Setting the mean nearest-neighbour distance of B2PN (single layer) through the choice of biaxial strain in its plane

At which biaxial strain in its plane does the mean nearest-neighbour distance of B2PN (single layer) come to 1.514 Å, within 0.004 Å? This is determined with WC in Quantum ESPRESSO. Computations were restricted to -3, -1.5, 0, +1.5 and +3 %.

The first run, at 0 %, gives 1.558 Å. The value so far is too high. Since stretching a crystal usually moves its atoms apart, the next setting is −3 %, which gives 1.516 Å. The result matches the target of 1.514 Å within tolerance, and no further runs are needed.